**Determination of the biaxial strain in the (001) plane at which SiO2 (rutile) attains a target c-axis lattice thermal conductivity at 300 K**

It was to be determined at which biaxial strain in the (001) plane the c-axis lattice thermal conductivity at 300 K of SiO2 (rutile) comes to 108.11 W/(m K) within 2.00 W/(m K). Calculations were performed with VASP at the PBEsol level. For this search, computations are limited to the settings -2, -1, 0, +1 and +2 %.

At -2 %, a value of 138.54 W/(m K) was obtained in the first run. A value above the target was obtained in the first run, which used a setting at one end of the range. The search is therefore continued on the one remaining side, with -1 %. The result is 131.33 W/(m K). A straight line through the last two runs reaches the target at about +2.2 %. The nearest available setting, +2 %, was used next and gave 92.52 W/(m K). A linear estimate from the two most recent runs gives about +0.8 %. Since +1 % is the nearest available setting, it was used. The result was 107.43 W/(m K). This lies within the tolerance, and the search is ended.